At which biaxial strain in the (0001) plane does the density of NaLiNb2O6 (R3) reach 4.32 g/cm³, within 0.01 g/cm³? Calculations with MACE-MPA-0 in MACE 0.3.16 answer this. Runs are available only at 0, +0.5, +1 and +1.5 %.

The run at +0.5 % comes first and gives 4.28 g/cm³. So far the result is too low, and stretching a crystal usually lowers its density. The search therefore moves to 0 %, with 4.32 g/cm³. That is within tolerance, so no further run is needed. The search took two runs.